I ask at which pressure the density of SiC (P6_3mc) reaches 3.26 g/cm³, within 0.01 g/cm³, and answer it with PBEsol calculations in VASP. I can only run calculations at the following settings: 0, 3, 6 and 9 GPa.

Beginning with 9 GPa, I get 3.34 g/cm³. I next try 6 GPa, because the current value is too high and pressure raises the density. The run gives 3.30 g/cm³. A straight line through the last two runs reaches the target at about 3.0 GPa. The nearest setting available is 3 GPa, which gives 3.26 g/cm³. This meets the target of 3.26 g/cm³ within the tolerance, so no further run is needed.